Calculations with PBEsol in VASP are used to find out at which biaxial strain in the (001) plane the mean nearest-neighbour distance of HfTaPb2O6 (P4/mmm) equals 2.192 Å, to within 0.001 Å. Only the settings -1, -0.5, 0, +0.5 and +1 % can be computed.

At +1 %, the first calculation gives 2.196 Å. The current result is too high. Since stretching a crystal usually moves its atoms apart, the next setting is chosen on the side that corrects this, which is 0 %. It gives 2.188 Å. From the last two runs, a linear estimate puts the target at about +0.50 %. The run is made at +0.5 %, the nearest available setting, and gives 2.192 Å. The target of 2.192 Å is reached at +0.5 %, where the result is 2.192 Å.